I need the biaxial strain in the (010) plane at which Si2GeSnO8 (Imm2) has a mean nearest-neighbour distance of 1.816 Å, with a tolerance of 0.002 Å. To find it I ran PBEsol calculations in the unnamed code at several settings. Only the following settings can be run: -2, -1, 0, +1 and +2 %.

A first calculation at 0 % yields 1.805 Å. Status: the value is too low. From physics, stretching a crystal usually moves its atoms apart. I therefore ran +2 % next, which returned 1.826 Å.

From the last two runs, a linear estimate points to about +1.0 %, so I chose +1 % as the nearest available setting. It gives 1.816 Å. That is within tolerance, so I stopped there.